Which of the 12 films that contain germanium reaches an ionisation energy of 8.86 eV, within 0.10 eV, follows from calculations with r2SCAN in VASP, run for one candidate at a time. The calculations use crystal structures relaxed beforehand with another method, PBE. Earlier calculations give the band gap of each candidate, as the following table lists.

```
candidate        crystal structure                     film  band gap (eV)
Si2Ge2SnC(010)                  Cm                    7.4 Å          0.397
SiGe5(100)                    Imm2          6.1 Å, H-capped          1.572
HfGeTe4(110)                Cmc2_1                    3.8 Å          1.481
Ge3SeO5(001)                     –  11 Å, Se at the surface          1.619
Si4GeSn(010)                  Imm2          8.1 Å, H-capped          1.095
SiGe2Sn3C6(010)                 Cm                   15.3 Å          0.640
GeO2(0001)                  P3_121                   13.4 Å          3.855
Ge2TeS(010)                     Cm                    6.0 Å          0.937
SiGeO4(010)                   Cmmm                   12.4 Å          2.605
GeSiC2(110)                  I-42d         11.1 Å, H-capped          2.375
GePb3C2(11-20)                P3m1                    4.0 Å          0.629
ZnGeAs2(110)                 I-42d                   10.2 Å          0.616
```

Earlier results for films that contain germanium show that those with a larger band gap mostly have a higher ionisation energy. This guides the choice of candidates.

The search starts with SiGe5(100), whose ionisation energy comes out at 4.84 eV. Since the value lies below the target, the search picks GeO2(0001), whose band gap of 3.855 eV is larger. It gives 8.82 eV. The search ends here, after two runs, with this crystal as the answer.